For GaGe2SbTe5 (P3m1), the biaxial strain in the (0001) plane is sought at which the density comes to 6.31 g/cm³, with a tolerance of 0.01 g/cm³. Each run is a rev-vdW-DF2 calculation in VASP. Calculations are available only at -0.5, 0, +0.5 and +1 %.

A first calculation at 0 % yields 6.33 g/cm³.

It is known that stretching a crystal usually lowers its density. Given a result that is too high, the search continued with +0.5 %, which gave 6.31 g/cm³. With this result inside the tolerance, the search is complete.